Goal: a volume per atom of 10.372 Å³ ± 0.030 Å³ for ZrHfO4 (P-4m2), by varying the pressure. Calculations: PBEsol, VASP 6.6.1. Only the settings 0, 3, 6, 9 and 12 GPa are available for runs.

The run at 0 GPa comes out at 10.943 Å³. The value is too high. Since pressure lowers the volume per atom, the next setting is 3 GPa, which gives 10.781 Å³. Going on in the same direction, the run at 9 GPa gives 10.499 Å³. A straight line through the last two runs reaches the target near 11.7 GPa. The nearest available setting, 12 GPa, gives 10.373 Å³. This matches 10.372 Å³ within the tolerance. The search ends after four runs.